Which of 16 crystals of three elements has an effective hole mass of 2.38 mₑ, to within 0.09 mₑ? To answer this, the effective hole mass is calculated for one candidate at a time, with rSCAN in VASP 6.6.1. Before these calculations, the structures were relaxed with PBEsol.

The table below lists the band gap of each candidate, taken from earlier calculations.

```
candidate         band gap (eV)
Ag4Cl3F (P4/mmm)           1.13
Al2Ga3As5 (Imm2)           1.48
Al3Ga4N7 (R3m)             2.95
YNbO4 (Cmmm)               2.69
AgAuS (Cmcm)               0.46
CsLiO (Cmcm)               1.95
InBN2 (P3m1)               1.07
LiCrO2 (C2/m)              2.55
Al5As2P3 (Imm2)            1.77
AlGa7Sb8 (P-4m2)           0.59
LuGa3O6 (Cm)               2.92
HfGeO4 (Cmmm)              2.23
Y2In3N5 (I4/mmm)           0.94
CsAu2Br3 (Cmcm)            1.69
Al2Ga3Sb5 (Imm2)           0.82
Cu2ICl (P3m1)              0.92
```

Within crystals of three elements, earlier calculations suggest that a larger band gap usually comes with a larger effective hole mass. That tendency guides which candidate is tried next.

The first candidate is Cu2ICl, whose effective hole mass comes out as 0.60 mₑ.

That is too low, so the next candidate is a crystal with a larger band gap: LiCrO2, whose band gap is 2.55 eV. It gives 2.41 mₑ.

Since this agrees with 2.38 mₑ, the crystal sought has been found, after two runs.